### Identifying a crystal with a prescribed formation energy among crystals that contain zirconium

Among 13 crystals that contain zirconium, one with a formation energy of -0.622 eV/atom within 0.100 eV/atom is sought. Candidates are calculated one after the other with MACE-MPA-0 using MACE. The volume per atom of each candidate is known from earlier calculations and is listed in the following table.

| candidate | volume per atom (Å³) |
|---|---|
| Mg14ZrSn (Amm2) | 22.571 |
| Ce3ZrO8 (Pm-3m) | 13.012 |
| ZrNbGe2O8 (I-4m2) | 11.864 |
| Zr5Bi3As (P6_3/mcm) | 22.381 |
| ZrHfCo2Ni2Si4 (C222) | 13.597 |
| Mg2ZrHf2TiO10 (Cm) | 13.220 |
| ZrNbVN3 (I4mm) | 10.922 |
| ZrTiV2Co4Si4 (Pm) | 13.082 |
| Zr2HfNbO8 (R-3m) | 11.060 |
| ZrSiO4 (Pmmm) | 10.834 |
| ZrHfPb2O6 (Fm-3m) | 14.630 |
| ZrHf3O8 (P-1) | 11.896 |
| ZrTaSiGe (Pmmm) | 17.512 |

Earlier results for crystals that contain zirconium show that those with a larger volume per atom mostly also have a higher formation energy. This tendency guides the choice of candidates here.

As the first candidate, ZrHfPb2O6 is calculated, yielding a formation energy of -2.623 eV/atom.

To raise the result, a candidate with a larger volume per atom is selected, namely Mg14ZrSn (22.571 Å³). It yields -0.032 eV/atom.

The result is above the target, which points to a crystal with a smaller volume per atom. For Zr5Bi3As, with a volume per atom of 22.381 Å³, the value obtained is -0.586 eV/atom.

The result matches the target of -0.622 eV/atom within the tolerance, so this crystal is identified as the one sought.